Finding the biaxial strain in the (0001) plane that gives Ga3InSb4 (P3m1) the wanted mean nearest-neighbour distance

We want the biaxial strain in the (0001) plane at which Ga3InSb4 (P3m1) has a mean nearest-neighbour distance of 2.6032 Å, within 0.0030 Å. The calculations for this are done with PBEsol+D3(BJ) in GPAW 26.7.0. The available settings are -3, -1.5, 0, +1.5 and +3 %, and runs can only be done at these values.

Our first run is at +1.5 %. It gives 2.6504 Å. The value so far is too high. Since stretching a crystal usually moves its atoms apart, the next run uses 0 %, and it gives 2.6403 Å. That was the right direction, but we are still short of the target. Going on to -1.5 % gives 2.6247 Å. The linear estimate from the last two runs is about -3.6 %. The closest setting we can use is -3 %, which gives 2.6047 Å. Good, that lies within the tolerance of the target value. The search ends here.